At which biaxial strain in the (001) plane does the volume per atom of MnFe2Ni7Pd2 (P4mm) come to 11.58 Å³, within 0.01 Å³? This was determined from PBEsol calculations in VASP 6.6.1. Within this study, runs can be made at -1, 0, +1 and +2 % and at no other setting.

A first calculation at 0 % results in 11.49 Å³.

At this stage the result was too low. It is known that stretching a crystal usually gives it more volume, so +2 % was chosen next, giving 11.66 Å³.

The linear estimate from the last two runs is about +1.1 %. Choosing the nearest setting, +1 %, gives 11.58 Å³.

No further settings were tried, as this value falls within the tolerance. The search thus required three runs.